The question here is at which share of Ti replaced by Nb the distance to the site's neighbours of Ti2SiGe (Cmmm) reaches 2.808 Å, within 0.002 Å. Calculations with PBEsol in GPAW answer it. One thing to be aware of is that the setting cannot be varied freely. Runs are possible at 0, 6.25, 12.5 and 25 % and at no other values.

Starting at 6.25 %, the value is 2.799 Å.
The value is too low, but a single run cannot show which way the setting should change. A second run at 0 % gives 2.773 Å.
This took the result further from the target. The next run is therefore on the other side, at 25 %, giving 2.813 Å.
Now the target is caught between 6.25 % and 25 %, so 12.5 % comes next. It gives 2.809 Å.
This is close enough to the target of 2.808 Å, and the search ends after four runs.
Exactly 2.808 Å would lie at about 11.87 %, judging by interpolation between the runs.